### Determination of the pressure that yields a prescribed volume per atom in SiH9C3Cl (P2_1/m)

At which pressure does the volume per atom of SiH9C3Cl (P2_1/m) come to 9.87 Å³, within 0.07 Å³? This is determined below with r2SCAN+D3(BJ) in the unnamed code. The settings considered here are restricted to 0, 0.5, 1 and 1.5 GPa.

A first calculation at 0 GPa gives 10.84 Å³.
It is known that pressure lowers the volume per atom. With the current value too high, the calculation was therefore repeated at 1 GPa, which yielded 9.83 Å³.
This lies within the tolerance, and the search was concluded after two runs.
Exactly 9.87 Å³ is estimated, by interpolation between the runs, to lie at about 0.960 GPa.